At which biaxial strain in its plane does the minimum direct gap of WTeSe (single layer) reach 1.477 eV, within 0.010 eV? We answer this with LDA calculations in Quantum ESPRESSO 7.5. Only the settings -0.5, 0, +0.5 and +1 % are available for runs.

A first run at 0 % returns 1.542 eV. This is too high, and one run does not show which way to go. A second run at +0.5 % gives 1.478 eV. This meets the target of 1.477 eV within the tolerance, and the search stops.